# Finding the share of Bi replaced by P for a set density in CaZn2BiAs (P3m1)

Runs with PBE in VASP determine the share of Bi replaced by P at which CaZn2BiAs (P3m1) has a density of 5.6 g/cm³, within 0.1 g/cm³. Runs are possible at 0, 33.3, 66.7 and 100 % only.

The initial setting is 0 %, and the result is 6.1 g/cm³. The first result, from a setting at the end of the range, lies above the target. The remaining settings all lie on one side, and the search picks 66.7 % from them. This run returns 5.1 g/cm³. The last two runs, joined by a straight line, point to about 33 %. The search takes 33.3 %, the nearest available, and obtains 5.6 g/cm³. This meets the target: 33.3 % gives 5.6 g/cm³, after three runs.